From 16 crystals that contain tantalum, a crystal is to be identified whose effective electron mass is 0.70 mₑ, within 0.10 mₑ. The effective electron mass is obtained one candidate at a time from LAK calculations in VASP 6.6.1. The structures entering these calculations were taken from an earlier relaxation with PBE.

The values of band gap from earlier calculations are collected in the following table.

| candidate | band gap (eV) |
|---|---|
| Na2TaNbO6 (R3) | 3.288 |
| Li2TaNbO6 (C2) | 4.330 |
| Y2TaNbO8 (C2) | 4.191 |
| ScTaSn2O6 (Pmm2) | 2.118 |
| TaNbAl2O8 (I-4) | 3.569 |
| TaCd2BiO6 (R-3) | 2.527 |
| Na2TaNbS6 (R3) | 1.288 |
| TaPb2BiS6 (C2/m) | 0.921 |
| Lu2TaNbO8 (C2) | 4.148 |
| ScTiTaO6 (P4_2nm) | 2.850 |
| NaLiTaNbS6 (R3) | 1.255 |
| LuScTa2O8 (I-4) | 4.486 |
| TiTaAlO6 (P4_2nm) | 2.590 |
| TiTaGaO6 (P4_2nm) | 2.458 |
| TaSbO5 (I4mm) | 2.373 |
| KLiTa2O6 (Pmm2) | 2.836 |

The choice is guided by earlier results for crystals that contain tantalum: where the band gap is larger, the effective electron mass is mostly larger as well.

1. For TaNbAl2O8, the first candidate, the calculation gives 3.27 mₑ.
2. As the value exceeds the target, the next candidate should have a smaller band gap. This is TaPb2BiS6, at 0.921 eV, which gives 0.33 mₑ.
3. A straight line through the last two results puts the target at a band gap of about 1.254 eV. Of the crystals left, NaLiTaNbS6 comes nearest, with 1.255 eV. It gives 0.66 mₑ.

As this agrees with the target value of 0.70 mₑ within the tolerance, this crystal is the one sought.